### A target Debye temperature and where to find it among crystals that contain oxygen

Here 10 crystals that contain oxygen are checked one at a time for a Debye temperature of 586 K, to within 10 K, using PBE in the unnamed plane-wave code. Earlier calculations give the volume per atom for each candidate:

| candidate | structure | volume per atom (Å³) |
|---|---|---|
| CaHfAl2O6 | P4/mmm | 10.0 |
| LaGaB2O6 | R3 | 12.0 |
| V2MnCdO7 | C2 | 13.6 |
| BaEuO2 | P4/mmm | 19.1 |
| MgGe2O5 | Cmcm | 11.0 |
| CsScWMoO8 | P3m1 | 21.1 |
| V2In4O7 | P-3m1 | 18.4 |
| Li7InO4 | C2/m | 13.2 |
| Y2Si2O7 | P2_1/c | 13.2 |
| MgZnO2 | P3m1 | 12.3 |

Among crystals that contain oxygen, a larger volume per atom has mostly gone with a lower Debye temperature in earlier results. That guides the choice here.

First up is V2In4O7, with a Debye temperature of 176 K. The result is too low. We move to CaHfAl2O6, whose volume per atom is smaller at 10.0 Å³, and get 708 K. By a linear estimate, the target needs a volume per atom of about 11.9 Å³. Among the remaining crystals, LaGaB2O6 is closest at 12.0 Å³. Its result is 409 K. The linear estimate is a volume per atom of about 10.8 Å³. MgGe2O5, whose volume per atom is 11.0 Å³, comes nearest and gives 584 K. That fits the target of 586 K. The crystal is found after four runs.